# Finding a crystal with a given minimum direct gap among crystals of space group P3m1

The search covers 9 crystals of space group P3m1, with the goal of a minimum direct gap of 1.3 eV within 0.1 eV. One candidate at a time is calculated with r2SCAN+D3(BJ), run in GPAW 26.7.0.

The table below gives the known mean atomic mass of every candidate.

\begin{tabular}{lr}
\hline
candidate & mean atomic mass (u) \\
\hline
Sn4SeS7 & 64.9 \\
In8Te4Se3S & 106.1 \\
Al8Te4Se3S & 62.2 \\
Sn3Se4S2 & 81.8 \\
Al2B4PN5 & 16.5 \\
ZrHfSnS6 & 64.5 \\
Ga8Te4Se3S & 83.6 \\
Mg3HgSe2S2 & 61.9 \\
CdHgSeS & 106.0 \\
\hline
\end{tabular}

In earlier results for crystals of space group P3m1, candidates with a higher mean atomic mass have mostly had a smaller minimum direct gap. This is used here to narrow the choice.

The first candidate is In8Te4Se3S, and its minimum direct gap comes out as 0.4 eV. Since the last result is too low, Sn4SeS7 is chosen next for its lower mean atomic mass of 64.9 u. The calculation gives 1.5 eV. To bring the value down toward the target, we move to a higher mean atomic mass with Sn3Se4S2, whose mean atomic mass is 81.8 u. Its result is 1.3 eV. This crystal meets the requirement, and the search is complete after three runs.